Among 15 crystals of four elements, the aim is to find a crystal with a formation energy of -1.674 eV/atom, within 0.070 eV/atom. The calculations use PBEsol in VASP and treat one candidate at a time. The table below collects the mean nearest-neighbour distance of the candidates, as found in earlier calculations.

| candidate | mean nearest-neighbour distance (Å) |
|---|---|
| LiMgGa2Ge2 (P3m1) | 2.675 |
| AlCoIrW (P4mm) | 2.522 |
| Ta2NbWO8 (Imm2) | 1.995 |
| ZnAu2GeS4 (I-42m) | 2.326 |
| NbSnPb2O6 (P4mm) | 2.097 |
| Sc3Cu2AuSi3 (Amm2) | 2.540 |
| TiVMoSi6 (P2) | 2.497 |
| CdSn2PbS4 (P4/mmm) | 2.852 |
| CuAg3Ge2S6 (P1) | 2.290 |
| In3AgSb2Se2 (P-4m2) | 2.698 |
| TiGe4SnO8 (P2/m) | 1.977 |
| CoNi7Si4Ge4 (Pm) | 2.289 |
| Al3SbPN (Cm) | 2.116 |
| In5SbAs3P (Cm) | 2.621 |
| SiGeSn2Se8 (P-1) | 2.521 |

In earlier results for crystals of four elements, a higher formation energy is mostly found together with a larger mean nearest-neighbour distance. This helps in picking the next candidate.

1. The first candidate is ZnAu2GeS4, and its formation energy comes out as -0.226 eV/atom.
2. The result lies above the target. The next candidate therefore has a smaller mean nearest-neighbour distance: TiGe4SnO8, at 1.977 Å, which gives -1.701 eV/atom.

The search ends here, as this crystal is the one that was looked for.